## How I picked one of the crystals that contain lead for its Young's modulus

Which of 10 crystals that contain lead has a Young's modulus of 71.61 GPa, within 8.00 GPa? I worked through them one at a time with PET-OMat-S calculations in UPET. From earlier calculations I already had the mean nearest-neighbour distance of each candidate:

| candidate | structure | mean nearest-neighbour distance (Å) |
|---|---|---|
| Ba2Mg4Pb3Sb | P-4m2 | 3.1119 |
| Pb3Te2Se | P-6m2 | 3.2192 |
| Sn6Pb2Te2Se5S | Pm | 2.8026 |
| TiRuPb2O6 | P4/mmm | 2.1366 |
| Si3GePb4C8 | I-4m2 | 2.0253 |
| AlPb2 | I4/mmm | 3.1164 |
| Nb6SnPb | Pm-3 | 2.7225 |
| Si3GePbC5 | R3m | 1.9311 |
| SnPb3C2 | C222_1 | 2.4663 |
| Ti6GaPb | P-6m2 | 2.8899 |

In earlier results for crystals that contain lead, the ones with a larger mean nearest-neighbour distance mostly had a lower Young's modulus, which is what I used here. I started with Nb6SnPb, which gives 46.37 GPa. The value is too low, so SnPb3C2 is tried next for its smaller mean nearest-neighbour distance of 2.4663 Å. It gives 61.62 GPa. That is too low. The next candidate has a smaller mean nearest-neighbour distance. It is TiRuPb2O6, at 2.1366 Å, and it gives 183.76 GPa. Short answer: I didn't find one. Based on the results so far and the rule behind the search, the crystal should have a mean nearest-neighbour distance between 2.1366 Å and 2.4663 Å, and I have no untried candidate in that range. For reference, the closest was SnPb3C2 with 61.62 GPa.